At which pressure does the density of SiPbS4 (I-4) reach 4.6 g/cm³, within 0.1 g/cm³? Calculations with PET-OMAD-S in UPET answer this. The available settings are limited to 0, 1.5, 3 and 6 GPa.

The first run, at 1.5 GPa, gives 4.3 g/cm³. It is known that pressure raises the density. The value so far being too low, 6 GPa was chosen next and gave 4.9 g/cm³. A straight line through the last two runs reaches the target at about 3.7 GPa. The nearest available setting, 3 GPa, gives 4.6 g/cm³. This is within the tolerance. The search ends after three runs.